## Finding the share of O replaced by N that gives Hf2TiVO8 (Cm) the wanted lattice parameter b

We want to know at what share of O replaced by N the lattice parameter b of Hf2TiVO8 (Cm) comes to 3.8715 Å, give or take 0.0010 Å. To find out, we run PBEsol in VASP. Runs can only be done at the following settings: 0, 4.17, 6.25 and 12.5 %.

Our starting point is 0 %, with a result of 3.8378 Å.

The first run used the setting at one end of the range, and its result was too low. That leaves only the settings on one side, so the next run uses 4.17 %, which gives 3.8716 Å.

The result lies within the tolerance, which completes the search.

For the record, interpolation between runs gives about 4.16 % for exactly 3.8715 Å.